Find which of 14 films with (001) faces has an ionisation energy within 0.100 eV of 5.707 eV. Each candidate is calculated in turn, using HSE06 in Quantum ESPRESSO. All structures were first relaxed using PBEsol. The following table lists the band gap for each candidate, taken from earlier calculations.

```
candidate      crystal structure                     film  band gap (eV)
CsKH2(001)                     –  11 Å, Cs at the surface            2.0
Ba2BrCl3(001)                  –   9 Å, Br at the surface            6.2
CsBr(001)              rock salt                   14.4 Å            5.3
Ba2ICl3(001)                   –    9 Å, I at the surface            5.5
CsCl(001)              rock salt                    3.4 Å            5.5
RbBr(001)              rock salt                   17.0 Å            5.3
Cu2S(001)                      –   8 Å, Cu at the surface            2.1
Cu4Ag2S3(001)                  –   8 Å, Ag at the surface            1.6
Cu4Au2S3(001)                  –   8 Å, Au at the surface            1.9
RbKH2(001)                     –  11 Å, Rb at the surface            3.2
KNaH2(001)                     –  11 Å, Na at the surface            3.8
NaSi2(001)                P4_132                    6.4 Å            0.6
Si(001)                  diamond          6.8 Å, H-capped            2.4
Ba2Cl3F(001)                   –    9 Å, F at the surface            6.0
```

Among films with (001) faces, a larger band gap has mostly gone with a higher ionisation energy in earlier results, and we use this to choose.

1. Candidate 1 is NaSi2(001), with an ionisation energy of 4.373 eV.
2. The value is too low. Moving to a larger band gap, Si(001) (2.4 eV) gives 5.771 eV.

This is the crystal we were looking for, so the search ends here.